A survey of crystals of three elements for a target minimum direct gap

Calculations with VASP, using SOGGA11-X, are performed candidate by candidate in order to find which of 12 crystals of three elements has a minimum direct gap of 2.504 eV, within 0.080 eV. Before these calculations, the structures were relaxed using r2SCAN.

The mean atomic mass is already known for every candidate and is listed in the following table.

| candidate | structure | mean atomic mass (u) |
|---|---|---|
| BaPdTe | I4_1md | 123.8 |
| SrZn2P2 | P-3m1 | 56.1 |
| YAgO2 | P6_3/mmc | 57.2 |
| SrPdTe | I4_1md | 107.2 |
| SrZn2N2 | P-3m1 | 49.3 |
| TiSnS4 | I-4 | 49.1 |
| Ga4SbP3 | P-43m | 61.7 |
| SrZn2As2 | P-3m1 | 73.6 |
| Ga4AsP3 | P-43m | 55.8 |
| HfSnS4 | I-4 | 70.9 |
| ZrSnS4 | I-4 | 56.4 |
| Ga4BiP3 | P-43m | 72.6 |

Among crystals of three elements, a higher mean atomic mass has generally gone together with a smaller minimum direct gap in earlier results. The search makes use of this. We begin with ZrSnS4, which gives 4.423 eV. This is too high, so a crystal with a higher mean atomic mass is taken next: SrPdTe, whose mean atomic mass is 107.2 u. It gives 2.519 eV. The result agrees with the target of 2.504 eV to within the tolerance, so this crystal is the one required.